**Candidates for a given maximum zone-centre phonon frequency without LO shift among crystals of space group Pm that contain antimony**

It is to be found which of 10 crystals of space group Pm that contain antimony reaches a maximum zone-centre phonon frequency without LO shift of 158 cm⁻¹ to within 20 cm⁻¹. For this, PET-OMat-S calculations in UPET are run on one candidate at a time.

Values of bulk modulus from earlier calculations are given below for each candidate.

| candidate | bulk modulus (GPa) |
|---|---|
| AlIn7Sb2As6 | 46.02 |
| AlGaIn2Sb4 | 40.64 |
| GaIn7Sb2As6 | 45.30 |
| Zr4Sb5P3 | 76.26 |
| Ga2In2SbAs3 | 48.95 |
| AlIn7Sb2P6 | 51.82 |
| Sb2Te2Se | 13.14 |
| AlIn7Sb2N6 | 41.19 |
| CsBaSb4 | 18.48 |
| AlIn2SbN2 | 66.92 |

The selection is guided by a trend seen in earlier results for crystals of space group Pm that contain antimony: where the bulk modulus is higher, the maximum zone-centre phonon frequency without LO shift is mostly higher as well.

A first calculation was made for AlIn7Sb2P6, giving 382 cm⁻¹. Since the result was too high, AlGaIn2Sb4 was chosen next for its lower bulk modulus of 40.64 GPa. A value of 285 cm⁻¹ was obtained. From a straight line through the last two points, the target is expected at a bulk modulus of about 26.00 GPa. The run was made for CsBaSb4, whose bulk modulus of 18.48 GPa is closest, giving 162 cm⁻¹. Since this crystal meets the target, it is taken as the result of the search, which required three runs.